Finding the biaxial strain in the (10-10) plane that gives AlN (P6_3/mmc) the wanted minimum direct gap

The question here is at which biaxial strain in the (10-10) plane the minimum direct gap of AlN (P6_3/mmc) reaches 3.72 eV, within 0.02 eV. Calculations with rev-vdW-DF2 in CP2K are used to answer it. Calculations can be run only at the following settings: -1.5, -0.75, 0, +0.75 and +1.5 %.

The search begins at 0 %. The result is 3.62 eV. The value is below the target. With only one run it is not yet clear which direction raises it, so the next run is at -0.75 %, which gives 3.71 eV. With this result inside the tolerance, the search for 3.72 eV is complete after two runs.